At which pressure does the volume per atom of VGa3 (Pm-3n) come to 13.43 Å³, within 0.10 Å³? The question was answered with MACE-MPA-0 calculations carried out in MACE. Runs are available at 0, 10, 15 and 20 GPa and at no other settings, which means the setting in question can only be one of these.

Starting at 15 GPa, the calculation gives 13.86 Å³. It is known that pressure lowers the volume per atom. With the current value too high, this pointed the search toward 20 GPa, and the run there gave 13.50 Å³. This satisfies the tolerance, and the search is complete.